### Worked example: which share of Au replaced by Ag yields the wanted volume per atom for Au (fcc)

Problem: at which share of Au replaced by Ag does the volume per atom of Au (fcc) reach 16.807 Å³, within 0.020 Å³? We answer this with calculations using PET-OMAD-S in UPET. The allowed settings are 0, 25, 50, 75 and 100 %, and no others.

At 100 %, the calculation gives 16.601 Å³. A first result below the target at the outermost setting leaves only one direction open. The search therefore turns to 50 % and finds 16.754 Å³. From the last two points, a straight line predicts the target at roughly 33 %. We choose 25 %, which is closest. The result is 16.846 Å³. No available setting meets the tolerance. The target 16.807 Å³ falls between the results for 25 % and 50 %, which are neighbours. We report 25 % as the closest, giving 16.846 Å³. Linear interpolation puts the target near 36 %.